The maximum zone-centre phonon frequency without LO shift of Si5Ge3 (P-43m) as a function of the pressure

The aim of this part is to find the pressure at which the maximum zone-centre phonon frequency without LO shift of Si5Ge3 (P-43m) reaches 508.0 cm⁻¹, to within 0.8 cm⁻¹, using Tersoff calculations in LAMMPS 22 Jul 2025. Only the settings 0, 0.5, 1, 1.5 and 2 GPa were available for the runs.

The search begins at 0 GPa, where the result is 497.0 cm⁻¹. A value below the target was obtained in the first run, which used a setting at one end of the range. The search is therefore continued on the one remaining side, with 1 GPa. The result is 504.7 cm⁻¹. A straight line through the last two runs reaches the target at about 1.43 GPa, so the next run was made at the nearest available setting, 1.5 GPa, which gives 508.4 cm⁻¹. As this falls within the allowed deviation from 508.0 cm⁻¹, the search stopped here, having taken three runs in total.